Among 14 crystals of space group R-3m that contain silver, which one reaches a shear modulus of 48 GPa, within 3 GPa? Candidates are calculated one by one with PET-OMat-S in UPET.

From earlier calculations, the formation energy of each candidate is already known:

```
candidate,formation energy (eV/atom)
Ni3Ag2P,-0.112
Rb3Ag3As2,-0.340
Al2Cu3Ag3,-0.057
Al2Cu2Ag,-0.038
La2Ag17,-0.114
Li4InAgPb2,-0.269
Fe2Co4AgSi,-0.053
Li4InAgSn2,-0.325
Sc2AlAg5,-0.260
Li4InAgGe2,-0.263
Ag4Pt,-0.024
Nb2AgRu3,0.233
AgPt,-0.060
NiCu2Ag,0.124
```

Earlier results for crystals of space group R-3m that contain silver show that those with a higher formation energy mostly have a higher shear modulus, which helps guide the choice.

1. Starting with Al2Cu3Ag3, the result is 26 GPa.
2. Since the result is below the target, I picked NiCu2Ag, with a higher formation energy of 0.124 eV/atom, and got 47 GPa.

Close enough: this is the crystal that was wanted.